# Determining the strain along [010] under uniaxial stress that yields a target effective hole mass in LuTaO4 (P2/c)

The aim is to determine the strain along [010] under uniaxial stress at which the effective hole mass of LuTaO4 (P2/c) reaches 2.214 mₑ to within 0.020 mₑ. The question is addressed through calculations with AM05 in SIESTA 5.4.2. Prior to these calculations, the crystal structures were relaxed with r2SCAN. Runs were possible at 0, +0.5, +1 and +1.5 % only, and the discussion below is confined to these settings.

Beginning at 0 %, the first run returns 1.944 mₑ.

With the initial run placed at the end of the range and its result lying below the target, every remaining candidate setting lies on a single side. Of these, +1 % is taken next, and it gives 2.215 mₑ. The result agrees with the target of 2.214 mₑ to within the tolerance, so no further runs are required.